There are 10 crystals that contain scandium to choose from. The target is an elastic constant C33 of 447.54 GPa, with a tolerance of 20.00 GPa. The candidates are calculated one after another with r2SCAN+D3(BJ) in the unnamed plane-wave code. Earlier calculations provide the formation energy of all candidates. These values are listed below.

```json
[
  {"candidate": "YScAlN3 (P3m1)", "formation energy (eV/atom)": -1.766},
  {"candidate": "Sc3In2N5 (I4/mmm)", "formation energy (eV/atom)": -1.343},
  {"candidate": "YSc2GaN4 (I4/mmm)", "formation energy (eV/atom)": -1.588},
  {"candidate": "ScGaAu2S4 (P-3m1)", "formation energy (eV/atom)": -0.999},
  {"candidate": "YSc2AlN4 (I4/mmm)", "formation energy (eV/atom)": -1.835},
  {"candidate": "ScSiS3 (P-31m)", "formation energy (eV/atom)": -1.483},
  {"candidate": "ScSiSe3 (P-31m)", "formation energy (eV/atom)": -1.227},
  {"candidate": "ScSiTe3 (P-31m)", "formation energy (eV/atom)": -0.814},
  {"candidate": "ScGaAu2Se4 (P-3m1)", "formation energy (eV/atom)": -0.750},
  {"candidate": "ScGaIn2O6 (R3)", "formation energy (eV/atom)": -2.405}
]
```

The choice of candidate follows earlier results. For crystals that contain scandium, the elastic constant C33 mostly falls as the formation energy rises.

The first crystal to be calculated is YSc2GaN4. It gives 405.97 GPa.

The last result is below the target. So I looked for a lower formation energy. YScAlN3 has a formation energy of -1.766 eV/atom and gives 457.17 GPa.

The result lies within the tolerance. This crystal is the answer, found after two runs.